Target: minimum direct gap of LiZnAs (half-Heusler) equal to 0.98 eV ± 0.02 eV, varying the pressure. Method: LDA, run in GPAW. Only the settings 0, 1.5, 3, 4.5 and 6 GPa can be computed.

Starting at 0 GPa, the result is 0.77 eV. An extreme setting was used first and gave a value below the target. The search is thus confined to the settings on the opposite side, of which 1.5 GPa is taken next. It yields 0.88 eV.

Assuming a straight line through the last two results, the target lies near 2.9 GPa. The run is made at the closest available setting, 3 GPa, and gives 0.98 eV. The tolerance is met, and no further runs are needed. The search took three runs.